Using PBEsol in the unnamed code, I search for the share of Ge replaced by Si that gives Ge4Sn (C2/m) a lattice parameter c of 9.8212 Å, with a tolerance of 0.0200 Å. Runs are possible at 0, 12.5, 50, 87.5 and 100 %, and at no settings outside this list.

The run at 100 % comes first and gives 9.7725 Å.
Because the first run, at the end of the range, gave a value that was too low, I could only move in one direction. I chose 50 % and obtained 9.9340 Å.
Drawing a straight line through the last two points, I expect the target at about 85 %. The run at 87.5 %, the nearest setting, gives 9.8162 Å.
The search is complete after three runs, as the result falls within the tolerance.

The table below lists every run described above, in the order I made them.

| share replaced (%) | c (Å) |
|---|---|
| 100 | 9.7725 |
| 50 | 9.9340 |
| 87.5 | 9.8162 |